The question is which of 8 crystals that contain indium has a formation energy equal to 0.5267 eV/atom to within 0.0800 eV/atom. Candidates are calculated one after another with PBE, using Quantum ESPRESSO.

The mean nearest-neighbour distance of each candidate, known from earlier calculations, is listed below.

```
candidate	mean nearest-neighbour distance (Å)
Ga3InAs4 (P-43m)	2.523
AlGaIn2O6 (P-6m2)	1.984
Ga3InSb4 (P-43m)	2.723
InSi (zinc blende)	2.645
Sc2Al3InN6 (Cm)	2.101
In3Sb2N (I-4m2)	2.572
ScInN2 (C2/m)	2.276
Li2GaInO4 (C222_1)	1.919
```

In earlier results for crystals that contain indium, crystals with a larger mean nearest-neighbour distance mostly also had a higher formation energy, and this is used to direct the search. The first candidate is Sc2Al3InN6. Its formation energy is -1.0322 eV/atom. Since the value falls short of the target, the search moves to a larger mean nearest-neighbour distance. InSi, at 2.645 Å, gives 0.4891 eV/atom. This is the crystal that was looked for. No further candidates are examined.